Matching a target band gap within a set of crystals that contain antimony

The question is which of 14 crystals that contain antimony has a band gap of 3.4 eV, within 0.1 eV. The band gap is calculated for one candidate at a time with HSE03 in VASP 6.6.1. The atomic positions and cell shapes were taken from a prior PBEsol relaxation. Each candidate's mean atomic mass is known beforehand and shown below.

```
candidate           mean atomic mass (u)
CoSbO4 (Imma)                       40.8
SrTaSbO6 (F-43m)                    54.0
LaFeSb2O6 (R3)                      53.4
BeAuSb (P6_3mc)                    109.2
Ba2TaSbO6 (R-3)                     67.3
InAuSb2 (P3m1)                     138.8
Ca3SbN (Pm-3m)                      51.2
Li6Sb2Se3S3 (P1)                    44.2
GaInSb2 (P-4m2)                    107.0
GaIn4SbAs4 (I-4m2)                  95.0
InNi2SbO6 (R3)                      45.0
AlInSbAs (P3m1)                     84.6
YGaInSb3 (C2/m)                    106.5
Al4SbAsP2 (Pmm2)                    45.8
```

Earlier results for crystals that contain antimony suggest that a higher mean atomic mass usually goes with a smaller band gap, and we use that to guide the choice.

The first candidate is InAuSb2, with a band gap of 0.0 eV.

The value is below the target. A crystal with a lower mean atomic mass is needed, so I took Ba2TaSbO6 (mean atomic mass of 67.3 u), and it gives 2.5 eV.

A linear estimate based on the last two results points to a mean atomic mass of around 41.6 u. I took CoSbO4, whose mean atomic mass of 40.8 u is closest, and got 3.4 eV.

That is within tolerance, so this crystal is the answer to the search.